Dependence of the volume per atom of Sr3ZrTi2O9 (P-3m1) on biaxial strain in the (11-20) plane

The search described here concerns the biaxial strain in the (11-20) plane at which the volume per atom of Sr3ZrTi2O9 (P-3m1) attains 12.55 Å³, allowing a deviation of 0.03 Å³. It relies on calculations with rigid-ion Morse, run in LAMMPS. Results can be obtained at -1.5, -0.75, 0, +0.75 and +1.5 %, and at no other settings.

An initial calculation at +1.5 % yields 13.05 Å³. It is known that stretching a crystal usually gives it more volume. As the value at this stage is too high, the search proceeds to +0.75 %, which gives 12.92 Å³. A straight line fitted to the last two values meets the target at approximately -1.38 %. The run at -1.5 %, the setting closest to this estimate, returns 12.55 Å³. This value lies within the tolerance, and the search concludes.

All of the runs are collected below, in the sequence in which they were made.

```
strain (%)  volume per atom (Å³)
1.5                        13.05
0.75                       12.92
-1.5                       12.55
```